Among 13 crystals that contain magnesium, we seek one with an elastic constant C11 of 38.7 GPa ± 7.0 GPa, computing candidates in turn with PBEsol using the unnamed code.

From earlier calculations, the candidates have the following mean nearest-neighbour distances:

| candidate | structure | mean nearest-neighbour distance (Å) |
|---|---|---|
| Mg8Te3Se4S | R-3m | 2.7696 |
| MgGeBiN | P3m1 | 2.1505 |
| Mg2Zn2TeS3 | P3m1 | 2.4189 |
| LiMg | CsCl type | 2.9572 |
| MgSn2As2 | R-3m | 2.7694 |
| MgZn2O3 | P3m1 | 1.9703 |
| MgZn3C4N8 | R-3m | 1.4656 |
| MgPbO3 | R3c | 2.0762 |
| MgMnC2O6 | R-3 | 1.4592 |
| MgAu | CsCl type | 2.8210 |
| LiMgBi | half-Heusler | 2.8061 |
| MgAg2 | cubic Laves | 2.8692 |
| MgTi2O4 | spinel | 1.9739 |

For crystals that contain magnesium, earlier results link a larger mean nearest-neighbour distance mostly to a lower elastic constant C11. This guides the selection. MgZn2O3 is tried first, with an elastic constant C11 of 199.5 GPa. To lower the result, the next candidate has a larger mean nearest-neighbour distance: LiMg at 2.9572 Å, yielding 36.5 GPa. This crystal meets the target of 38.7 GPa, ending the search after two runs.